Search over share of As replaced by Sn for a chosen lattice parameter a of SrCuAs (P6_3/mmc)

The lattice parameter a of SrCuAs (P6_3/mmc) depends on the share of As replaced by Sn. The aim is a value of 4.2655 Å, within 0.0009 Å. The runs use r2SCAN in the unnamed plane-wave code. Calculations are available only at 0, 4.17, 6.25 and 12.5 %.

Run 1 is at 4.17 % and gives 4.2529 Å. The value so far is below the target. The direction of change is not yet known. A second run at 6.25 % gives 4.2558 Å. A linear estimate gives about 13.2 %. The run is made at 12.5 %, as close as the settings allow. The result is 4.2656 Å. The result matches the target of 4.2655 Å within the tolerance. No further run is needed.